A crystal with a band gap of 3.3 eV (tolerance 0.1 eV) is sought among 12 crystals of space group I-42d that contain sulfur. Each candidate is calculated in turn, using HSE06 in the unnamed plane-wave code. For reference, the formation energy of each candidate, known from previous calculations, is tabulated here.

\begin{tabular}{lr}
\hline
candidate & formation energy (eV/atom) \\
\hline
LiBS2 & -0.893 \\
AlAgS2 & -0.909 \\
GaAuS2 & -0.455 \\
InAgS2 & -0.565 \\
NaInS2 & -1.001 \\
Ga2GeS & -0.362 \\
AlCuS2 & -0.991 \\
GaCuS2 & -0.738 \\
Ga2SiS & -0.322 \\
InAuS2 & -0.376 \\
AgBS2 & -0.325 \\
LiInS2 & -1.077 \\
\hline
\end{tabular}

Earlier results for crystals of space group I-42d that contain sulfur show that those with a higher formation energy mostly have a smaller band gap. This trend, which holds for crystals of space group I-42d that contain sulfur, was used to guide the choice.

First run, InAuS2: band gap 0.4 eV. The value falls short of the target. A lower formation energy is chosen, that of LiInS2 (-1.077 eV/atom), giving 3.3 eV. This crystal is the one sought, and the search ends here.